# Finding the pressure at which WMoO6 (Amm2) reaches a target lattice parameter b

We sought the pressure at which the lattice parameter b of WMoO6 (Amm2) reaches 5.466 Å, within 0.004 Å, using MACE-MPA-0 calculations in MACE. Only the settings 0, 1.5, 3, 4.5 and 6 GPa are accessible in the present set of runs.

A first calculation at 0 GPa results in 5.511 Å.

At this stage the result was too high. It is known that pressure usually shortens the lattice parameters, so 3 GPa was chosen next, giving 5.464 Å.

No further settings were tried, as this value falls within the tolerance. The search thus required two runs.